There are 11 crystals of space group Imm2 that contain carbon to choose from. We want a shear modulus of 64.3 GPa, with a tolerance of 7.0 GPa. MACE computes one candidate at a time with MACE-MPA-0. Earlier calculations give the volume per atom of each candidate. The table lists these values.

| candidate | volume per atom (Å³) |
|---|---|
| TaVWC3 | 10.3 |
| Hf3Ti2Nb2C7 | 11.6 |
| Ti3Nb2C2N3 | 10.3 |
| GeSnPb4C4 | 20.4 |
| TaSi4C5 | 11.3 |
| Si5Ge4C | 19.2 |
| W3MoC4 | 10.3 |
| NbSi4C5 | 11.2 |
| Si6GeSn2C7 | 13.2 |
| GeSn8C | 29.4 |
| VSi4C5 | 10.8 |

The choice rests on earlier results for crystals of space group Imm2 that contain carbon. There, a larger volume per atom mostly comes with a lower shear modulus.

We start with GeSn8C. The result is 15.6 GPa. The value falls short of the target. We pick a smaller volume per atom. GeSnPb4C4 has 20.4 Å³ and yields 13.3 GPa. GeSnPb4C4 breaks the rule of thumb. Its result moved away from the target. The volume per atom does not settle the matter alone. We keep searching. To bring the value up, I chose Si6GeSn2C7, whose volume per atom is smaller at 13.2 Å³. Its result was 62.3 GPa. This crystal is the one we were looking for. The search ends.